**The pressure that gives HgCdTe2 (P-4m2) a chosen minimum optical phonon frequency**

The target is a minimum optical phonon frequency of 23 cm⁻¹ for HgCdTe2 (P-4m2), within 1 cm⁻¹. The setting to vary is pressure. Each run uses PBEsol in GPAW. The settings at which a calculation may be performed are restricted to 0, 1, 2 and 3 GPa.

Start at 2 GPa. The result is 19 cm⁻¹. Too low so far. One point cannot show the trend. The next run is at 1 GPa, and it gives 23 cm⁻¹. The target is met within the tolerance. That ends the search after two runs.